Target: a volume per atom of 22.0 Å³ for CdRh2Pb3 (Fmm2), within 0.3 Å³. Variable: share of Pb replaced by Ge. Method: PBE in Quantum ESPRESSO. The available settings are limited to 0, 33.3, 66.7 and 100 %.

First run, at 33.3 %: 20.7 Å³.

The result falls short of the target, but one point does not fix the direction. Second run at 0 %: 22.1 Å³.

This meets the target of 22.0 Å³ within tolerance, so no further runs are needed.

Exactly 22.0 Å³ corresponds, by interpolation, to about 2.4 %.